# Selecting the pressure for a given density in BAs (zinc blende)

This section seeks the pressure for which BAs (zinc blende) attains a density of 5.498 g/cm³, allowing a deviation of 0.030 g/cm³. The density is calculated with PET-OMat-S using UPET. Runs were possible at 0, 4, 8, 12 and 16 GPa only, and the discussion below is confined to these settings.

The first calculation, at 0 GPa, gives 5.090 g/cm³.

At 4 GPa, the calculation gives 5.243 g/cm³. This setting was selected because the preceding value was too low and because pressure raises the density.

Linear estimation from the two latest runs suggests a setting of about 10.7 GPa. The nearest available choice, 12 GPa, is calculated next and yields 5.513 g/cm³.

The result agrees with the target of 5.498 g/cm³ to within the tolerance, so no further runs are required.